Which of the crystals that contain cerium has the wanted density of states near the Fermi level

Among 9 crystals that contain cerium, a crystal with a density of states near the Fermi level of 0.726 states/eV per atom, within 0.040 states/eV per atom, is sought. Each density of states near the Fermi level comes from an r2SCAN calculation in VASP 6.6.1, done one candidate after another. PBEsol was used beforehand to relax the crystal structures.

For every candidate, the mean atomic mass is known in advance:

```
candidate,structure,mean atomic mass (u)
CeAl4,I4/mmm,50
CeHgPd,P-62m,149
CeHgSn,P6_3mc,153
CeCdPd,P-62m,120
CeGa2Ni2,I4/mmm,79
CeMnSbO,P4/nmm,83
CeGa3B3,R3m,55
CePt,Cmcm,168
Ce3In,Cu3Au type,134
```

Earlier results for crystals that contain cerium show that those with a higher mean atomic mass mostly have a higher density of states near the Fermi level, and this guides the choice. The first candidate is CePt, with a density of states near the Fermi level of 2.568 states/eV per atom. Since the result is too high, CeGa3B3 is chosen for its lower mean atomic mass (55 u). It gives 0.707 states/eV per atom. Here the result falls within the tolerance, identifying this crystal as the one looked for.